We seek the strain along [010] under uniaxial stress at which Al8AsP7 (Pmm2) attains a mean nearest-neighbour distance of 2.3870 Å, within 0.0010 Å, using PBE calculations in CP2K. Calculations are, however, available only at -1, 0, +1 and +2 %, so the answer must be drawn from these settings alone.

Starting at 0 %, one obtains 2.3897 Å. -1 % is the setting taken next. The reasoning is straightforward: the value is at present too high, and stretching a crystal usually moves its atoms apart. At -1 % the calculation gives 2.3830 Å. No setting meets the requirement. The target of 2.3870 Å lies between the results for -1 % and 0 %, which are neighbouring settings, but neither result is within the tolerance. The closer of the two is 0 %, with 2.3897 Å. Linear interpolation between them reaches the target at about -0.4 %.